The biaxial strain in the (100) plane at which the density of AlGa7As8 (Cm) reaches 4.76 g/cm³, within 0.01 g/cm³, was sought by calculations at the PBE level with GPAW 26.7.0. Only the settings -2, -1, 0, +1 and +2 % can be used for the runs.

The search was started at -1 %. The result was 4.91 g/cm³. So far the result is too high. It is known that stretching a crystal usually lowers its density. Accordingly, +1 % is chosen as the next setting, and 4.76 g/cm³ is obtained. The target of 4.76 g/cm³ is thus met within the tolerance, and the search is ended after two runs.